Among 15 lithium vacancies, the one with a defect formation energy of 1.21 eV, within 0.20 eV, was sought. The defect formation energy was calculated for one candidate at a time with PBEsol in VASP. Values of the outward shift of the neighbours, obtained in earlier calculations, are available for all candidates and are listed below.

```
candidate,crystal structure,defect,mean outward shift of neighbours (Å)
NaLiTaNbO6,R3,"Li vacancy, cell of 39 atoms",0.1
Li3Sb,Cu3Au type,"Li vacancy (site 1 of 2), cell of 31 atoms",0.0
Li2SnN2,P-3m1,"Li vacancy, cell of 44 atoms",-0.1
NaLiTa2O6,R3,"Li vacancy, cell of 39 atoms",0.1
LiO,P-62m,"Li vacancy (site 2 of 2), cell of 35 atoms",0.1
LiMnO2,Fddd,"Li vacancy, cell of 31 atoms",0.1
Li8CeO6,R-3,"Li vacancy (3-fold site), cell of 29 atoms",0.2
LiMg2Pt,Heusler,"Li vacancy, cell of 31 atoms",-0.1
LiH,rock salt,"Li vacancy, cell of 53 atoms",0.1
Li8PbO6,R-3,"Li vacancy (3-fold site), cell of 29 atoms",0.2
Li3Ag3BrCl5,P3m1,"Li vacancy (site 1 of 3), cell of 35 atoms",0.1
LiCoO2,R-3m,"Li vacancy, cell of 27 atoms",0.0
Li2NbSbO6,R-3,"Li vacancy, cell of 39 atoms",0.1
LiIn,CsCl type,"Li vacancy, cell of 31 atoms",-0.1
LiAgIr2O6,R3,"Li vacancy, cell of 39 atoms",0.1
```

For lithium vacancies, earlier results indicate that the defect formation energy is mostly higher where the outward shift of the neighbours is larger. This was taken into account when the candidates were chosen.

The first candidate is the Li vacancy in LiH, whose defect formation energy was calculated as 3.12 eV.

As the value exceeded the target, the Li vacancy in Li3Sb, whose outward shift of the neighbours is smaller at 0.0 Å, was calculated next and gave 1.20 eV.

This crystal was therefore identified as the one sought, after two runs.